Picking one of the films that contain antimony by its ionisation energy

In this exercise we look among 9 films that contain antimony for one with an ionisation energy of 4.834 eV, within 0.020 eV. The ionisation energy is calculated for one candidate at a time with PBEsol in VASP. The table below lists the mean nearest-neighbour distance of every candidate, taken from earlier calculations.

| candidate | crystal structure | film | mean nearest-neighbour distance (Å) |
|---|---|---|---|
| GaIn2Sb2As(11-20) | P3m1 | 4.4 Å | 2.610 |
| LiSnSb(100) | Cmc2_1 | 8.5 Å | 2.846 |
| AlGaSbP(11-20) | R3m | 6.1 Å | 2.420 |
| In6Sb2AsP3(010) | Cm | 6.5 Å | 2.593 |
| In3SbP2(100) | Imm2 | 8.6 Å | 2.575 |
| Al4GaSb3P2(11-20) | R3m | 4.2 Å | 2.459 |
| Ga3In2Sb5(100) | Imm2 | 4.4 Å | 2.650 |
| GaInBiSb(11-20) | R3m | 4.5 Å | 2.697 |
| Al2In3Sb4As(11-20) | R3m | 6.7 Å | 2.675 |

The choice of candidates is guided by earlier results for films that contain antimony, in which a larger mean nearest-neighbour distance mostly comes with a lower ionisation energy. As a first candidate we take LiSnSb(100), which gives 4.337 eV. That falls short of the target, so we move to GaIn2Sb2As(11-20), which has a smaller mean nearest-neighbour distance of 2.610 Å. The calculation gives 4.913 eV. From the last two results, a linear estimate gives a mean nearest-neighbour distance of roughly 2.642 Å. Among the candidates left, Ga3In2Sb5(100) is nearest with 2.650 Å. The result is 4.847 eV. That makes this crystal the one sought, and no further candidates need to be checked.